We seek the biaxial strain in the (100) plane that brings the band gap of ZrPtS4 (P2/m) to 1.098 eV, within 0.010 eV, using G0W0@PBEsol calculations in VASP 6.6.1. Structural relaxation was done separately, with PBE+D3(BJ). Given: calculations can be carried out at -3, -2, -1 and 0 % and at no intermediate or further setting.

At 0 %, the first run gives 1.204 eV. Since the first run already sat at an end of the range and came out too high, every remaining candidate lies on one side of it. Next: -1 %. Result: 1.175 eV. Estimate (straight line, last two runs): -3.7 %. Available setting closest to it: -3 %, with 0.993 eV. A straight line through the last two runs reaches the target at about -1.8 %. The nearest available setting is -2 %, which gives 1.097 eV. The target is 1.098 eV, and this result is within the tolerance. Total: four runs.